The task is to find the share of Pt replaced by Ir at which CoPt (P4/mmm) has a maximum lasting d-shell moment of 1.074 μB, to within 0.020 μB. The calculations use PBEsol+DMFT in w2dynamics 1.1.5 on the bands of Quantum ESPRESSO 7.5. Before these calculations, the structures had been relaxed with another method, PBEsol. The DMFT results are for the paramagnetic state at 600 K. For this question, results exist at 0, 6.25, 12.5 and 25 % only.

The search starts at 25 %, and the value there is 0.910 μB. Run one used an extreme setting and fell short of the target. With only one direction left to try, 12.5 % came next and gave 1.061 μB. The value is within the tolerance, which completes the search after two runs.